We want the strain along [110] under uniaxial stress at which FeNi6Pt (P4/mmm) has a volume per atom of 11.78 Å³, give or take 0.01 Å³, and find it with MACE-MPA-0 in MACE. Only the settings 0, +1, +2 and +3 % are available for runs.

The search begins with a run at +2 %, giving 11.81 Å³. So far the result is too high, and we know that stretching a crystal usually gives it more volume. That points to 0 % as the next setting. It gives 11.72 Å³. A straight line through the last two runs reaches the target at about +1.3 %. The nearest available setting is +1 %, which gives 11.76 Å³. Between the neighbouring settings +1 % and +2 % the result crosses 11.78 Å³, but neither run is within the tolerance, so no available setting will do. The closest result is 11.76 Å³, from +1 %. A linear estimate places the target at about +1.4 %.